## Controlling the minimum direct gap of LiNbS3 (R3c) with the biaxial strain in the (0001) plane

For LiNbS3 (R3c), we look for the biaxial strain in the (0001) plane that brings the minimum direct gap to 1.13 eV, allowing a tolerance of 0.01 eV. Each run is an r2SCAN calculation in VASP. We are restricted here to a fixed set of settings, namely -4.5, -3, -1.5 and 0 %.

We start with −3 % and obtain 1.19 eV. Since the result is too high and one run does not show which way to move, a second run follows at 0 %. It yields 1.29 eV.

If we draw a straight line through the last two results, it meets the target near −4.8 %. We therefore run at −4.5 %, the closest available setting, and obtain 1.13 eV. Since this falls within the tolerance, the search ends after three runs.

Let us collect the runs from this section in one table, keeping the order in which they were done.

| strain (%) | minimum direct gap (eV) |
|---|---|
| −3 | 1.19 |
| 0 | 1.29 |
| −4.5 | 1.13 |